Finding a crystal with a given mean nearest-neighbour distance among crystals of space group Cmmm

Our goal is a crystal with a mean nearest-neighbour distance of 2.64 Å, allowing 0.03 Å either way. There are 12 crystals of space group Cmmm to choose from, and each calculation, done with SevenNet-l3i5 in SevenNet, covers one of them.

The table below gives the mean atomic mass of each candidate, which is known beforehand.

| candidate | mean atomic mass (u) |
|---|---|
| TaW5 | 183 |
| Ba3Zr2SnO9 | 57 |
| Zr2HfSiO8 | 43 |
| Zr2HfPb3O9 | 75 |
| W5Mo | 169 |
| CaCd2S3 | 60 |
| Al8CoNiRh2Ru4 | 59 |
| Fe5Co3Ni2 | 57 |
| NbAlO4 | 31 |
| Sr3Zr2HfO9 | 51 |
| ZrHf2SnO8 | 58 |
| NbRe3 | 163 |

This trend holds for crystals of space group Cmmm in earlier results: a higher mean atomic mass mostly comes with a larger mean nearest-neighbour distance. It helps us decide which candidate to try.

As a first try we take Zr2HfPb3O9. The calculated mean nearest-neighbour distance is 2.21 Å.

This is too low, so a crystal with a higher mean atomic mass is chosen next: NbRe3, with a mean atomic mass of 163 u. It gives 2.66 Å.

So this crystal is the one we were looking for.